**The lattice parameter a of KAlTeS (Pmm2) as a function of the pressure**

Our aim is a lattice parameter a of 3.754 Å for KAlTeS (Pmm2), within 0.007 Å, by choosing the pressure. We find the right setting through PBE+D4 calculations done with CP2K. We are restricted here to a fixed set of settings, namely 0, 1.5, 3 and 4.5 GPa.

Our starting point is 4.5 GPa. There the result is 3.715 Å.
The result is too low. Physics helps with the next choice here: pressure usually shortens the lattice parameters. Following this, we move to 3 GPa, which gives 3.758 Å.
This value is close enough to the target, so the search is finished.